Searching crystals that contain titanium for a given density

One candidate at a time, MACE-MPA-0 calculations in MACE give the density of 10 crystals that contain titanium until one reaches 6.2 g/cm³, within 0.3 g/cm³.

Each candidate comes with a known mean atomic mass, as follows:

```
candidate   structure  mean atomic mass (u)
TiCo6SiGe5       P6mm                 60.98
EuTiSO2        P4/mmm                 52.78
Ba3SrTi2O8       Amm2                 51.67
NaLiTi2O4        C2/m                 23.71
Ti2NbSiC4        P3m1                 33.10
HfTi2CN2         P3m1                 52.37
TiWC              R3m                 81.24
Ti3AlSi         Pm-3m                 39.73
TiRu6Mo         P-6m2                 93.78
Ti2Ni           P-3m1                 51.48
```

The choice rests on earlier results for crystals that contain titanium. There, the density is mostly higher where the mean atomic mass is higher.

1. Starting with Ti3AlSi gives 3.5 g/cm³.
2. The last result is below the target, so the search moves to a higher mean atomic mass. TiCo6SiGe5, with 60.98 u, gives 7.8 g/cm³.
3. The last two points suggest, on a straight line, a mean atomic mass of about 53.07 u. With 52.78 u, EuTiSO2 is the closest remaining choice, giving 5.8 g/cm³.

No match was found. Given the rule that guided the search and the values found so far, the mean atomic mass of the wanted crystal should fall between 52.78 u and 60.98 u. Every untried candidate lies outside that range. The nearest value came from EuTiSO2, at 5.8 g/cm³.